Picking from crystals of space group Pmmm that contain oxygen a crystal with the right mean nearest-neighbour distance

The question was which of 13 crystals of space group Pmmm that contain oxygen has a mean nearest-neighbour distance of 1.9983 Å, to within 0.0100 Å. I calculated the mean nearest-neighbour distance for one candidate at a time with MACE-MPA-0 in MACE.

The mean atomic mass of each candidate, which was already available, is shown in the table that follows.

\begin{tabular}{lr}
\hline
candidate & mean atomic mass (u) \\
\hline
Ge3SnO8 & 39 \\
Ti3GeO8 & 29 \\
Ir2RuWO8 & 66 \\
TiIr2RuO8 & 55 \\
HfVIrWO8 & 61 \\
TiNb2VO8 & 34 \\
TiNb3O8 & 38 \\
BaSrHfNbO6 & 59 \\
BaMgZrHfO6 & 53 \\
Ba2Sn2SO5 & 62 \\
Ba2LuCu3O7 & 58 \\
BaSrZrTiO6 & 46 \\
SrHfRuPbO6 & 67 \\
\hline
\end{tabular}

For crystals of space group Pmmm that contain oxygen, previous results suggest that where the mean atomic mass is higher, the mean nearest-neighbour distance is mostly larger too. I let that guide the search.

1. Ba2LuCu3O7 was calculated first and gave a mean nearest-neighbour distance of 2.0814 Å.
2. Too high, so I moved to a crystal with a lower mean atomic mass, namely BaSrZrTiO6 (46 u), which gave 2.1876 Å.
3. BaSrZrTiO6 went the wrong way, contrary to the rule of thumb, which shows that the mean atomic mass is not the whole story. Since the result is above the target, I picked Ti3GeO8, whose mean atomic mass is lower, at 29 u. It came out at 1.9453 Å.
4. Going by a straight line through the last two results, the target should lie at a mean atomic mass near 33 u. I chose TiNb2VO8 (34 u), the closest of those not yet tried, and got 2.0005 Å.

So this is the crystal in question, and the search ended after four runs.